Finding the share of Hf replaced by Zr that gives HfSi2 (Cmcm) a chosen mean nearest-neighbour distance

At what share of Hf replaced by Zr does the mean nearest-neighbour distance of HfSi2 (Cmcm) come to 2.5672 Å, within 0.0006 Å? I answered this with PET-OMAD-S calculations in UPET. It should be said that runs could only be carried out at 0, 25, 50, 75 and 100 %, and no intermediate settings were considered.

The search began with a run at 25 %, giving 2.5556 Å.

As the value is too low and the right direction is not yet known, the next run was at 0 %. It gives 2.5544 Å.

Going the other way, to 50 %, gives 2.5568 Å.

Since the last step did not go far enough, the next run was at 100 %, further on. The result is 2.5669 Å.

The result is within the tolerance of the target, so the search finished after four runs.